**Finding the share of Sn replaced by Pb that gives TiPtSn (half-Heusler) a chosen volume per atom**

For TiPtSn (half-Heusler), we want the share of Sn replaced by Pb that gives a volume per atom of 21.3 Å³ within 0.1 Å³. Calculations with MACE-MPA-0 in MACE 0.3.16 settle this. Keep in mind that runs can be done only at 0, 25, 50, 75 and 100 %.

Our first run is at 75 %. It yields 21.0 Å³. This is too low, and one run does not tell us which way to go. A second run at 50 % gives 20.7 Å³.

From the last two runs, a linear estimate places the target at about 100 %. At 100 %, the nearest available setting, we obtain 21.3 Å³. That is within the tolerance, which ends the search after three runs.